**Searching among crystals that contain niobium for a crystal with a set density of states near the Fermi level**

The task is to find, among 13 crystals that contain niobium, one with a density of states near the Fermi level of 0.420 states/eV per atom to within 0.040 states/eV per atom. I run WC in GPAW 26.7.0 for one candidate after another. Before these calculations, I relaxed the crystal structures with PBE.

For every candidate, the mean atomic mass is known in advance and given below.

```
candidate   structure  mean atomic mass (u)
NbSeO            Cmmm                 62.63
NbCo3        P6_3/mmc                 67.43
KLaNb2Se6      P4/mmm                 83.76
LaNbInC        P6_3mc                 89.66
HfNb3Si3Ge         Pm                 76.76
Nb6SnPb          Pm-3                110.42
Nb2PC            P3m1                 57.20
TaNbAl6          C2/m                 54.47
Ba2NbFeO6        Pmm2                 51.94
HfNbC2           Pmmn                 73.85
NbSiC2         P6_3mc                 36.25
Nb3Si           Pm-3n                 76.70
Ti2NbN3          Immm                 38.44
```

Among crystals that contain niobium, a higher mean atomic mass has mostly gone with a higher density of states near the Fermi level in earlier results, and this guides my choice. The search begins with Nb3Si. Its density of states near the Fermi level is 1.294 states/eV per atom. Too high, so I move to a lower mean atomic mass and pick Ti2NbN3 (38.44 u). The result is 0.439 states/eV per atom. This crystal meets the target, and I end the search.